### Linear thermal expansion coefficient at 300 K of ZnO (rock salt) as a function of pressure

For ZnO (rock salt), we look for the pressure that brings the linear thermal expansion coefficient at 300 K to 12.44 ×10⁻⁶/K, to within 0.20 ×10⁻⁶/K, using PBEsol calculations in Quantum ESPRESSO. For this, the options are 0, 3, 6 and 12 GPa, with nothing outside that list.

First up is 0 GPa, giving 13.98 ×10⁻⁶/K.

Run one used an extreme setting, and its value was too high. That leaves settings on one side only, and 6 GPa comes next, giving 11.15 ×10⁻⁶/K.

Using a straight line through the two latest runs, the estimate is about 3.3 GPa. The nearest setting available is 3 GPa. Result: 12.40 ×10⁻⁶/K.

Close enough to 12.44 ×10⁻⁶/K, so no further runs are needed.